At what pressure does Li2AlCuAs2 (R3m) have a volume per atom of 14.772 Å³, to within 0.100 Å³? I find out with calculations in GPAW, using PBEsol. The available settings are limited to 0, 2.5, 5 and 10 GPa. No other settings can be run.

I start at 0 GPa and obtain 16.738 Å³. The value so far is too high. Since pressure lowers the volume per atom, I move to 5 GPa, which gives 15.618 Å³. The linear estimate through the last two points is 8.8 GPa. Taking the nearest available setting, 10 GPa, I obtain 14.813 Å³. With this value inside the tolerance, the search is complete after three runs.